Among 13 crystals of four elements, one with a mean nearest-neighbour distance of 2.242 Å ± 0.020 Å is sought. Each candidate is calculated in turn, using MACE-MPA-0 in MACE. The table lists the mean atomic mass of each candidate, known beforehand.

| candidate | structure | mean atomic mass (u) |
|---|---|---|
| NaLaPb2O6 | P4/mmm | 67.23 |
| In5As2P2N | R3m | 79.99 |
| SrTi2PbO6 | Cmcm | 48.65 |
| Sr2LiReO6 | Fm-3m | 46.44 |
| BaSrZr2O6 | Cmcm | 50.34 |
| Mn2FeSnC | P4/mmm | 59.29 |
| MnFe5Ge2Sn2 | Cm | 71.68 |
| Sr2NiWO6 | I4/m | 51.38 |
| MgZn3Cd2O6 | Pmmm | 45.10 |
| CrWMo2N4 | P-3m1 | 60.47 |
| K2TaBiO6 | Amm2 | 56.41 |
| SiGeSn4O8 | P3m1 | 50.25 |
| Zr3Ta2CrC6 | P3m1 | 63.30 |

Earlier results for crystals of four elements show that those with a higher mean atomic mass mostly have a larger mean nearest-neighbour distance. This guides the choice of candidates.

Mn2FeSnC is calculated first: 2.124 Å.

The value is too low. NaLaPb2O6, with a higher mean atomic mass of 67.23 u, comes next and gives 2.292 Å.

By a linear estimate from the last two results, the target lies at about 64.87 u in mean atomic mass. Next is Zr3Ta2CrC6 (63.30 u): 2.239 Å.

This is the crystal that was sought. The search ends.